### Finding the share of In replaced by Ga that gives ScInN2 (P3m1) a chosen band gap

Our question is at what share of In replaced by Ga the band gap of ScInN2 (P3m1) reaches 2.7 eV, allowing a tolerance of 0.1 eV. To answer it, we run calculations with r2SCAN+D3(BJ) in the unnamed code. Only 0, 33.3, 66.7 and 100 % are available as settings for the runs, and any answer must be chosen from among them.

We begin with a first run at 33.3 %, which gives 2.0 eV. So far the result is too low. With only one point we do not know which way the setting should move, so a second run at 100 % follows, giving 2.7 eV. This is close enough to 2.7 eV to count as a match, so no further runs are needed. In total we made two runs.